**Identifying a crystal with a prescribed ionisation energy among films that contain selenium**

The aim is to identify which of 9 films that contain selenium has an ionisation energy of 4.53 eV, to within 0.05 eV. The ionisation energy is calculated with PBEsol in GPAW 26.7.0, one candidate at a time.

The mean nearest-neighbour distance of each candidate is known from earlier calculations and is listed in the following table.

| candidate | crystal structure | film | mean nearest-neighbour distance (Å) |
|---|---|---|---|
| TeSe5(100) | C2 | 5.3 Å | 2.5517 |
| MgHgSe2(11-20) | R3m | 8.6 Å | 2.5543 |
| MgSe(001) | rock salt | 10.9 Å | 2.6670 |
| Sn3Te2Se(10-10) | P-3m1 | 11.4 Å | 2.9270 |
| ZnSe(110) | zinc blende | 17.9 Å | 2.4153 |
| Sn4Pb2Te3Se3(110) | P2/m | 11.3 Å | 2.8699 |
| SrAlGaSe4(100) | P4/nbm | 7.7 Å | 2.5110 |
| ZnHgSe2(10-10) | P6_3mc | 3.6 Å | 2.4249 |
| Sn2PbSe2S(10-10) | P-3m1 | 14.5 Å | 2.7827 |

Earlier results for films that contain selenium show that those with a larger mean nearest-neighbour distance mostly have a lower ionisation energy. This tendency guides the choice of candidates here.

1. Starting with Sn3Te2Se(10-10), the calculated ionisation energy is 4.35 eV.
2. Since the result falls short of the target, the next candidate is chosen with a smaller mean nearest-neighbour distance. This is Sn4Pb2Te3Se3(110), with a mean nearest-neighbour distance of 2.8699 Å, and its calculation yields 4.54 eV.

This crystal is therefore the one that was sought, and the search ends after two runs.